Finding the share of Zr replaced by W that gives ZrO2 (P2_1/c) a chosen formation energy

Problem: find the share of Zr replaced by W for which the calculated formation energy of ZrO2 (P2_1/c) lies within 0.090 eV/atom of −1.529 eV/atom. Method: PBE, in the unnamed code. Only the following settings are available for runs: 0, 25, 50, 75 and 100 %.

Starting at 75 %, we find −1.983 eV/atom. This is too low, and one run cannot tell us which way to go. A second run at 25 % gives −2.899 eV/atom. Drawing a straight line through the last two results, we expect the target near 100 %. We run at 100 %, the closest setting available, and obtain −1.587 eV/atom. That is within the tolerance, and the search is complete.